### Screening of crystals that contain gallium for bulk modulus

Which of 13 crystals that contain gallium has a bulk modulus of 162 GPa, within 5 GPa? To answer this, the bulk modulus is calculated for one candidate at a time with PBEsol in Quantum ESPRESSO. Earlier calculations give the mean nearest-neighbour distance of each candidate, as listed below.

```
candidate       structure  mean nearest-neighbour distance (Å)
LiGaC        half-Heusler                               2.1359
LiGa2Ir           Heusler                               2.6023
LiGa2Pt           Heusler                               2.6340
Mg3GaP              Pm-3m                               2.6206
GaIn3P4              Amm2                               2.4512
Sc3Al3Ga2Pt         P-62m                               2.6509
ScGaNi2           Heusler                               2.5788
Sr3Ga               Fm-3m                               3.5986
Al2GaN3            I4/mmm                               2.0266
GaTlAg2O4           P-3m1                               2.0760
GaAuS2               R-3m                               2.3179
GaIn3N4             P-43m                               2.0407
GaIn2As2P            P3m1                               2.4929
```

Earlier results for crystals that contain gallium show that those with a larger mean nearest-neighbour distance mostly have a lower bulk modulus, and this guides the choice.

1. As a starting point, GaTlAg2O4 is calculated, giving a bulk modulus of 124 GPa.
2. Since the result falls short of the target, the next candidate is Al2GaN3, with a smaller mean nearest-neighbour distance of 2.0266 Å. Its result is 254 GPa.
3. A larger mean nearest-neighbour distance is needed after this high result, and GaIn3N4, at 2.0407 Å, is calculated next, giving 143 GPa.

The search ended without a match. Based on the results gathered and the rule that guided the search, the wanted crystal was expected to have a mean nearest-neighbour distance between 2.0266 Å and 2.0407 Å, yet none of the untried candidates fell within that range. The closest result was that of GaIn3N4, at 143 GPa.